This section determines the biaxial strain in the (001) plane that gives CaO (rock salt) a mean nearest-neighbour distance of 2.349 Å, within 0.002 Å, from PBEsol calculations in VASP. The available settings are limited to 0, +1.2, +2.4 and +3.6 %.

The search begins at 0 %, which gives 2.388 Å. Because the first run already sits at the end of the available range and its result is too high, the search continues on the one remaining side with +2.4 %, which yields 2.360 Å. The last two runs define a straight line that meets the target at about +3.3 %. We therefore calculate at +3.6 %, the nearest option, which gives 2.348 Å. The search therefore ends after three runs, since the result falls within the tolerance.

All runs from the procedure above appear in the following table in the order we carried them out.

| strain (%) | mean nearest-neighbour distance (Å) |
|---|---|
| 0 | 2.388 |
| 2.4 | 2.360 |
| 3.6 | 2.348 |